## Tuning the band gap of KNbO3 (cubic perovskite) through the biaxial strain in the (001) plane

The task is to find the biaxial strain in the (001) plane at which KNbO3 (cubic perovskite) has a band gap of 1.570 eV, to within 0.007 eV, using calculations with PBEsol in Quantum ESPRESSO. Only -2, -1, 0, +1 and +2 % are available as settings for the runs, and any answer must be chosen from among them.

We begin with a run at 0 %, which gives 1.527 eV. Because the result is too low and a single run says nothing about the direction, we add a run at -1 %. The result is 1.547 eV.

A straight line through the last two runs reaches the target at about -2.2 %. The nearest available setting is -2 %, and it gives 1.565 eV. The result is within the accepted tolerance, so we can stop.